Which of 12 crystals that contain tantalum has a mean nearest-neighbour distance of 2.4253 Å, within 0.0080 Å, is examined here with PBE+D3(BJ) in VASP 6.6.1, the mean nearest-neighbour distance being calculated for one candidate at a time. The mean atomic mass is already known for each candidate and is listed in the following table.

| candidate | structure | mean atomic mass (u) |
|---|---|---|
| TaWSe2S2 | P-3m1 | 97.81 |
| TaWTeSe3 | Imm2 | 121.55 |
| Ta2PN2F | Pc | 73.31 |
| Ta2Re2Se3S5 | Pm | 94.29 |
| Ta3WS8 | Imm2 | 81.93 |
| TaWSe2S2 | Pm | 97.81 |
| TaReMo2S8 | Pmm2 | 67.96 |
| Ta2NbMoSe8 | P3m1 | 98.54 |
| Ta2ReMoS8 | Pmm2 | 75.05 |
| TaNbS4 | P-6m2 | 67.02 |
| TaSbCl8 | Cmmm | 58.63 |
| Hf2TaSeS5 | Cm | 86.36 |

The choice of candidates was guided by earlier results for crystals that contain tantalum, according to which those with a higher mean atomic mass mostly show a larger mean nearest-neighbour distance.

For Hf2TaSeS5, the first crystal calculated, the mean nearest-neighbour distance comes out as 2.5031 Å.

The result lies above the target. Accordingly, Ta2ReMoS8, whose mean atomic mass of 75.05 u is lower, is calculated next and gives 2.4217 Å.

This crystal is therefore the one that was sought, and the search was concluded after two runs.